### Finding the biaxial strain in the (001) plane at which Na5AuSO2 (P4/mmm) has a desired minimum direct gap

To establish the biaxial strain in the (001) plane at which the minimum direct gap of Na5AuSO2 (P4/mmm) equaled 2.27 eV to within 0.01 eV, a series of PBE calculations was run in GPAW. Only the settings -2.4, -1.6, -0.8 and 0 % were available for the calculations.

The first run, at 0 %, gave 2.21 eV.

An extreme setting was used first, and its result was too low. This left settings on one side only. Of these, -1.6 % was calculated next, with a result of 2.27 eV.

This met the target of 2.27 eV within the tolerance, completing the search after two runs.